Looking through crystals that contain germanium for a set value of density

Our target is a density of 4.54 g/cm³, within 0.20 g/cm³, among 13 crystals that contain germanium. The density is calculated one crystal at a time with PET-MAD-S 1.6 in UPET.

Here are the candidates with their known mean atomic mass:

| candidate | structure | mean atomic mass (u) |
|---|---|---|
| HfGeTe4 | Cmc2_1 | 126.92 |
| GeC | P6_3mc | 42.32 |
| Ni6Ge2P | P-62m | 58.71 |
| Li2GeF6 | P321 | 22.28 |
| SiGe3 | P-4m2 | 61.49 |
| SiGe4 | C2/m | 63.72 |
| GePbB12 | P4/mmm | 29.25 |
| GeSb2Te4 | R-3m | 118.08 |
| NbRuGe | P-6m2 | 88.87 |
| Si5Ge2C3 | C2 | 32.17 |
| Ge2N2O | Imm2 | 37.85 |
| Zr4Si3Ge5 | Cm | 67.69 |
| ReGe2 | I4/mmm | 110.49 |

We can use a trend from earlier results. For crystals that contain germanium, the density is mostly higher where the mean atomic mass is higher. The first candidate, SiGe4, comes out at 4.75 g/cm³. Since the result is above the target, we pick SiGe3, with a lower mean atomic mass of 61.49 u. Result: 4.61 g/cm³. This crystal meets the target, and we stop after two runs.